Screening crystals that contain germanium for a set band gap

The task: find, among 12 crystals that contain germanium, a crystal whose band gap comes within 0.200 eV of 1.977 eV. SIESTA computes one candidate after the other with RPBE. We take the structures as relaxed with PBE and do not relax them again. The mean atomic mass of every candidate is already known, as the table below lists.

| candidate | structure | mean atomic mass (u) |
|---|---|---|
| SiGe | P3m1 | 50.36 |
| Si2GeO6 | C2 | 24.98 |
| Si3Ge2PbC2 | Pm | 57.59 |
| Li4GeS3O | Cmc2_1 | 23.62 |
| MgSi2GeP4 | I-4 | 34.63 |
| Zr2HfGeS8 | Pmm2 | 57.50 |
| SiGeN2O | Cm | 28.95 |
| Si2GeN4 | I-42d | 26.40 |
| GeO2 | P3_221 | 34.88 |
| HfTiSi2Ge2 | C2 | 71.30 |
| Si3Ge2Sn | P3m1 | 58.04 |
| Ge3N4 | Fd-3m | 39.13 |

The search draws on a trend in earlier results for crystals that contain germanium. Those with a higher mean atomic mass mostly show a smaller band gap.

The search starts with HfTiSi2Ge2. Its band gap is 0.000 eV. Since the value lies below the target, we choose SiGe for its lower mean atomic mass, 50.36 u. Its result is 0.604 eV. That is too low, so we pick a crystal with a lower mean atomic mass: Ge3N4, with 39.13 u. It gives 1.968 eV. This is the crystal the search is after, found after three runs.